### Dependence of the lattice parameter a of InS (Pnnm) on the share of S replaced by Se

This section determines the share of S replaced by Se that brings the lattice parameter a of InS (Pnnm) to 4.364 Å, to within 0.005 Å, using PBEsol as implemented in GPAW. Calculations are available only at the settings 0, 12.5, 50, 75 and 100 %.

The initial run is made at 12.5 % and gives 4.385 Å.

The first result exceeds the target. To learn which way the value changes, a second run is made at 50 %, and it yields 4.451 Å.

A straight line through the last two runs reaches the target at about 1 %. The nearest available setting is 0 %, which gives 4.361 Å.

The result falls within the tolerance, which ends the search after three runs.